Density of CaZrIr6Si4 (P6/mmm) as a function of pressure

Calculations with PBE in GPAW 26.7.0 were used to find the pressure that brings the density of CaZrIr6Si4 (P6/mmm) to 12.27 g/cm³ within 0.02 g/cm³. The computed settings are restricted to 0, 3, 6 and 9 GPa.

At 0 GPa, the first calculation yields 11.94 g/cm³. Because pressure raises the density and the present value is too low, setting 6 GPa was taken next. It gave 12.27 g/cm³. The result agrees with the target of 12.27 g/cm³ within the tolerance, so no further runs were made.